Which of the crystals of three elements has the wanted band gap

We look for a crystal among 10 crystals of three elements with a band gap of 5.725 eV. A result within 0.200 eV counts. Each candidate is calculated on its own with PBEsol+D3 in GPAW. The structures used here come from an earlier relaxation with PBE. The table below gives the known mean atomic mass of every candidate.

| candidate | mean atomic mass (u) |
|---|---|
| AlIn2N3 (I-4m2) | 50 |
| Ca2HN (P-3m1) | 24 |
| Ge2Sn3C (I-4m2) | 86 |
| SiP2O7 (P6_3/m) | 20 |
| Mg3Cu3P4 (P-43m) | 39 |
| Ge2SnN4 (Cc) | 46 |
| MgSiN2 (Pna2_1) | 20 |
| GaIn4As5 (Imm2) | 90 |
| AlCu2Ag (Cmmm) | 65 |
| CaZn3O4 (Amm2) | 38 |

The choice was guided by earlier results for crystals of three elements. In that group, those with a higher mean atomic mass mostly have a smaller band gap.

Our first candidate is GaIn4As5, with a calculated band gap of 0.000 eV. The value is too low, so the next crystal needs a lower mean atomic mass. We try SiP2O7 (20 u) and get 5.829 eV. SiP2O7 gives 5.829 eV, which is close enough to 5.725 eV. The search is finished after two runs.